Which of the 10 crystals that contain titanium has a longitudinal speed of sound of 8.16 km/s, within 0.06 km/s, is found by calculating candidates in turn with GFN1-xTB in tblite 0.8.0.

For each candidate, the mean nearest-neighbour distance is already available from previous calculations:

| candidate | structure | mean nearest-neighbour distance (Å) |
|---|---|---|
| Ti5C2N3 | C2/m | 2.084 |
| TiSi3C4 | P-4m2 | 1.920 |
| TiSi4C5 | R3m | 1.923 |
| TiRh7 | Fm-3m | 2.716 |
| Ti2VCN2 | C2/m | 2.015 |
| Ti4VC5 | R-3m | 2.105 |
| Ti5MoC6 | C2/m | 2.121 |
| TiV2C3 | Immm | 2.060 |
| TiSi8SnC10 | R3m | 1.930 |
| HfTi6C7 | R-3m | 2.140 |

In earlier results for crystals that contain titanium, the mean nearest-neighbour distance and the longitudinal speed of sound mostly move in opposite directions: a larger mean nearest-neighbour distance, a lower longitudinal speed of sound. This trend guides the search among the candidates.

The first candidate is Ti4VC5. Its longitudinal speed of sound comes out at 9.09 km/s.

Too high. Next is a crystal with a larger mean nearest-neighbour distance, namely Ti5MoC6 (2.121 Å), which gives 8.72 km/s.

The value is above the target. The next candidate, HfTi6C7, has a larger mean nearest-neighbour distance of 2.140 Å and yields 8.19 km/s.

The tolerance is met, and the search ends with this crystal.